**Finding the pressure at which BaO (NiAs type) has the desired effective electron mass**

Calculations with HSE06, run in VASP, are used to find the pressure that gives BaO (NiAs type) an effective electron mass of 0.472 mₑ within 0.003 mₑ. Only the settings 0, 4, 8, 12 and 16 GPa are available for runs.

At 8 GPa, the first calculation yields 0.498 mₑ.

The result exceeds the target. To find which way to go, a further run is made at 12 GPa, which gives 0.479 mₑ.

The direction was correct but the distance insufficient, so 16 GPa is tried next. It yields 0.463 mₑ.

Since 12 GPa and 16 GPa are neighbours among the available settings and bracket the target of 0.472 mₑ without either meeting the tolerance, no suitable setting exists. The better of the pair is 12 GPa, which gives 0.479 mₑ. A linear fit between the two results puts the crossing at about 13.8 GPa.